# Searching crystals of space group P3 for a given band gap

Among 9 crystals of space group P3, which one has a band gap of 1.7 eV to within 0.2 eV? I find out by calculating candidates one by one with PBEsol, in VASP 6.6.1.

Each candidate's mean atomic mass is given below. These values are known before the search starts.

```
candidate  mean atomic mass (u)
HfSi3O8                      33
TaNbCN                       75
Ta3W2MoN6                    91
AlGa4InN6                    42
KNaTeO3                      40
SiSn3O8                      43
ZrSi3O8                      25
TiSi3O8                      22
Ta2WN3                       98
```

Among crystals of space group P3, a higher mean atomic mass has mostly gone with a smaller band gap in earlier results. I let this guide which candidate to try.

The first candidate is HfSi3O8, and its band gap comes out as 5.1 eV. Too high. I therefore pick TaNbCN, whose mean atomic mass is higher at 75 u, and obtain 0.0 eV. That is too low, so I turn to a crystal with a lower mean atomic mass: AlGa4InN6, whose mean atomic mass is 42 u. It gives 1.8 eV. The search is complete after three runs, since this is the crystal sought.